# What biaxial strain in the (001) plane gives MgS (rock salt) the strain normal to the plane we want?

We want the biaxial strain in the (001) plane at which MgS (rock salt) has a strain normal to the plane of 1.09 %, to within 0.10 %, and we find it with MACE-MPA-0 calculations in MACE. The choice is limited to the settings that can actually be calculated, namely -1.5, -0.75, +0.75 and +1.5 %.

To begin with, a run at +1.5 % gives -1.02 %. The value so far is too low. Since a crystal that is stretched in a plane usually gets thinner across it, the next setting to try is +0.75 %, which gives -0.52 %. Drawing a straight line through the last two results puts the target near -1.67 %. We take -1.5 %, the closest setting on offer, and get 1.13 %. At -1.5 % the value is 1.13 %, close enough to 1.09 %. The search took three runs.

The following table gathers the runs from start to finish, in the order they were made.

| strain (%) | normal strain (%) |
|---|---|
| 1.5 | -1.02 |
| 0.75 | -0.52 |
| -1.5 | 1.13 |